The aim of this search is to find the pressure at which the mean nearest-neighbour distance of KMgF3 (cubic perovskite) reaches 2.1073 Å, within 0.0030 Å. The question is answered with PBEsol calculations in VASP 6.6.1. Only the settings 0, 3, 6 and 9 GPa are available for the runs.

The initial run is made at 0 GPa and gives 2.1574 Å.

So far the value is too high. Since pressure usually brings the atoms closer together, the next setting should lie on the side that corrects this, and 6 GPa was chosen. It gave 2.1084 Å. With this result the target of 2.1073 Å is met within the tolerance, and the search ends.